Calculations with LDA in SIESTA 5.4.2 are used to search 9 films with (11-20) faces. The target is an ionisation energy of 4.99 eV, with a tolerance of 0.04 eV. One candidate is calculated at a time. Before these calculations, all structures were relaxed with PBEsol. The band gap of each candidate is known from earlier calculations. The values are listed below.

| candidate | crystal structure | film | band gap (eV) |
|---|---|---|---|
| Ge3Sn(11-20) | R3m | 6.3 Å, H-capped | 1.033 |
| Al2InAsN2(11-20) | P3m1 | 3.5 Å | 1.826 |
| PtTeS(11-20) | P3m1 | 3.8 Å | 0.721 |
| Zn2TeS(11-20) | R3m | 8.1 Å | 2.058 |
| GeSe(11-20) | R3m | 15.7 Å | 0.566 |
| ZnSiN2(11-20) | R3m | 9.2 Å | 1.319 |
| In3Sb2As(11-20) | P3m1 | 6.8 Å | 0.253 |
| AlB3N4(11-20) | P3m1 | 6.7 Å | 2.257 |
| CaAl2Si2(11-20) | P-3m1 | 8.3 Å | 0.334 |

Among films with (11-20) faces, a larger band gap mostly goes with a higher ionisation energy. We use this to guide the search.

First, ZnSiN2(11-20) is calculated. Its ionisation energy is 5.58 eV. Too high. We move to a smaller band gap and select GeSe(11-20), with 0.566 eV. There the value is 4.98 eV. This crystal meets the requirement, and the search ends.